Sr2NbAlO6 (P4/mmm): the biaxial strain in the (100) plane required for a prescribed mean nearest-neighbour distance

To determine at which biaxial strain in the (100) plane the mean nearest-neighbour distance of Sr2NbAlO6 (P4/mmm) comes to 2.0668 Å (within 0.0020 Å), we performed a series of r2SCAN calculations with the unnamed code. Runs can be carried out only at -3, -2, -1 and 0 %, with no intermediate settings.

We began at 0 %, which yields 2.0828 Å.

It is known that stretching a crystal usually moves its atoms apart. As the value reached so far is too high, the search moves to the side this points to, where -1 % gives 2.0674 Å.

The result lies close enough to 2.0668 Å to fall within the tolerance, and no further runs are needed.